The minimum direct gap across crystals that contain lead: a search for a set value

The aim is to identify, among 10 crystals that contain lead, a crystal whose minimum direct gap is 2.8 eV within 0.1 eV. Candidates are calculated sequentially with PBEsol, using GPAW.

The volume per atom of each candidate is known from earlier calculations and is listed below.

| candidate | structure | volume per atom (Å³) |
|---|---|---|
| BaSn2PbO6 | Imm2 | 13.76 |
| CsPbI3 | I4/mcm | 47.07 |
| Li2GePbSe4 | I-4 | 27.34 |
| CdPbSe2 | R-3m | 25.10 |
| TiSnPb2O6 | I4mm | 12.91 |
| Ba2HfPbO6 | Fm-3m | 14.99 |
| Ba3Nb2PbO9 | P6_3/mmc | 16.47 |
| LaTiAlPbO6 | F-43m | 11.43 |
| Sn5PbC6 | P3m1 | 16.22 |
| SnPbO3 | R32 | 14.78 |

Among crystals that contain lead, a larger volume per atom has in earlier results mostly gone with a smaller minimum direct gap, and the choice is made accordingly.

1. The first calculation, for CsPbI3, gives 1.3 eV.
2. The result is too low. The next candidate therefore has a smaller volume per atom: CdPbSe2, at 25.10 Å³, which gives 0.6 eV.
3. Contrary to expectation from the volume per atom, the result for CdPbSe2 is further from the target. The search proceeds with the remaining candidates. Since the value falls short of the target, the search moves to a smaller volume per atom and takes LaTiAlPbO6 (11.43 Å³). Its result is 2.7 eV.

This meets the target within the tolerance, and the crystal sought is thus identified.